Finding the share of Zn replaced by Cd that gives ZnS (zinc blende) a target density

For ZnS (zinc blende), we look for the share of Zn replaced by Cd that gives a density of 4.23 g/cm³ within 0.03 g/cm³, using PBEsol calculations in VASP. We restrict the calculations to the settings 0, 25, 50, 75 and 100 %, since the setup admits no others.

The first run, at 25 %, gives 4.42 g/cm³.

Too high. A single run gives no direction, so we add a run at 0 %, which yields 4.21 g/cm³.

The value falls within the tolerance. We stop the search.

An interpolation between the runs gives 4.23 g/cm³ at roughly 2.4 %.